Here is how I looked for the strain along [110] under uniaxial stress that brings the volume per atom of TiAl (P4/nmm) to 16.152 Å³, within 0.007 Å³. All runs used PBEsol in GPAW. Runs are possible at 0, +1, +2 and +3 % and at no setting in between.

The first run, at +1 %, gave 16.131 Å³.

With the current value too low, and given that stretching a crystal usually gives it more volume, the sensible next step was +3 %. It produced 16.191 Å³.

Drawing a straight line through the last two results puts the target near +1.7 %, so I went to the closest setting, +2 %, and got 16.166 Å³.

Neither of the adjacent settings +1 % and +2 % gets within the tolerance, although 16.152 Å³ lies between what they give. The best of them is +2 %, with 16.166 Å³. By linear interpolation the target would be reached at about +1.6 %, which is not one of the available settings.